# Searching among films that contain indium for a given ionisation energy

One of 10 films that contain indium is wanted whose ionisation energy is 5.3 eV within 0.1 eV. The ionisation energy comes from r2SCAN runs in VASP, one crystal per run. The calculations use structures relaxed previously with PBEsol.

The candidates and their band gaps, as obtained in earlier calculations:

| candidate | crystal structure | film | band gap (eV) |
|---|---|---|---|
| In2BAsP2(100) | I-4m2 | 3.8 Å | 0.472 |
| ScAl2InN4(010) | – | 12 Å, Sc at the surface | 1.590 |
| Al4InP5(11-20) | R3m | 7.8 Å | 1.666 |
| TaInO4(010) | P2/c | 5.8 Å | 3.462 |
| MgGaInO4(11-20) | R3m | 6.7 Å | 2.324 |
| Al2InP3(010) | Imm2 | 5.9 Å | 0.636 |
| In3SbPN(11-20) | P3m1 | 4.0 Å | 1.668 |
| InN(10-10) | wurtzite | 12.3 Å | 0.368 |
| LiInTe2(11-20) | P3m1 | 11.3 Å | 1.325 |
| In2Te5(100) | I4/m | 12.0 Å | 1.217 |

Earlier results for films that contain indium show that those with a larger band gap mostly have a higher ionisation energy. This guides the choice of candidates. Starting with MgGaInO4(11-20), the ionisation energy comes out at 6.3 eV. The result is above the target. We move to a smaller band gap and take LiInTe2(11-20) (1.325 eV), which gives 5.6 eV. A straight line through the last two results gives a target band gap of about 0.897 eV. Al2InP3(010), at 0.636 eV, is the closest one left and yields 5.8 eV. Al2InP3(010) breaks the rule of thumb: its result lies further from the target, so more than the band gap plays a part. Since that is too high, InN(10-10), with a smaller band gap of 0.368 eV, is next. Result: 5.3 eV. This crystal is the one sought, and the search ends here.